Which of 8 crystals that contain oxygen has an effective hole mass of 1.94 mₑ, within 0.06 mₑ? The effective hole mass is calculated with RPBE in Quantum ESPRESSO 7.5, one candidate at a time. All structures were relaxed with r2SCAN before these calculations.

For each candidate, the band gap from previous calculations is given in the table below.

```
candidate    structure  band gap (eV)
MgO           P4_2/mnm            3.8
ZnO           P4_2/mnm            1.0
BeO           P4_2/mnm            7.5
Mg2Zn3Cd3O8         Pm            0.7
LaTaO4            P2/c            4.0
SiSn3O8           Immm            1.6
Ba2ZrTiO6        Fm-3m            2.4
YTaO4             P2/c            4.2
```

In earlier results for crystals that contain oxygen, the effective hole mass is mostly larger when the band gap is larger. This relation is used to select the next candidate. The calculation for Ba2ZrTiO6, chosen first, gives an effective hole mass of 1.25 mₑ. With the result too low, the search turns to a larger band gap. YTaO4, with 4.2 eV, gives 1.97 mₑ. The search ends here, since this crystal meets the target within the tolerance.